Screening crystals that contain titanium for a target bulk modulus

The aim is to find which of 10 crystals that contain titanium has a bulk modulus of 157 GPa, within 6 GPa. The bulk modulus is calculated for one candidate at a time with r2SCAN in the unnamed plane-wave code. The following values of the mean nearest-neighbour distance come from earlier calculations on the candidates.

| candidate | structure | mean nearest-neighbour distance (Å) |
|---|---|---|
| Li2TiAl | Heusler | 2.6725 |
| TiAgIr2 | P4/mmm | 2.7365 |
| HfTiCN | P3m1 | 2.2024 |
| TiMo3 | Cmmm | 2.7077 |
| TiNbMo2 | Cmmm | 2.7072 |
| Zr2TiSiO8 | Cmmm | 1.8856 |
| Zr2TiTaN4 | P4/mmm | 2.2300 |
| TiNbCu2 | Pmmm | 2.6511 |
| TiZn3 | Cu3Au type | 2.7422 |
| ZrTiN2 | P4/mmm | 2.2130 |

The candidates are crystals that contain titanium. For such crystals that contain titanium, earlier results link a larger mean nearest-neighbour distance with a lower bulk modulus in most cases. The choice relies on this link.

Starting with Zr2TiSiO8, the result is 240 GPa.

Above target. Next is Zr2TiTaN4, chosen for its larger mean nearest-neighbour distance (2.2300 Å), with the result 289 GPa.

The result for Zr2TiTaN4 moved away from the target, against the rule of thumb, so mean nearest-neighbour distance alone does not decide the outcome. The search continues. To bring the value down, TiZn3 is calculated next, with a larger mean nearest-neighbour distance of 2.7422 Å. It yields 113 GPa.

Joining the two most recent results by a straight line indicates a mean nearest-neighbour distance of about 2.6141 Å. Among those left, TiNbCu2 (2.6511 Å) lies nearest and gives 154 GPa.

With this result the target of 157 GPa is met, and the search stops after four runs.